The question is at which share of Nb replaced by Ta the maximum atomic spin moment of Nb3Co3SiGe2 (P-62m) reaches 0.36 μB, to within 0.01 μB. Calculations with GPAW 26.7.0 at the PBEsol level are used to answer it. Calculations are, however, available only at 0, 33.3, 66.7 and 100 %, so the answer must be drawn from these settings alone.

A first calculation at 100 % produces 0.33 μB.
At the extreme setting tried first, the value came out too low. This leaves only the settings on one side of it, and of these 66.7 % is the next to be tried, yielding 0.36 μB.
The target of 0.36 μB is thereby met to within the tolerance, and the search stops here.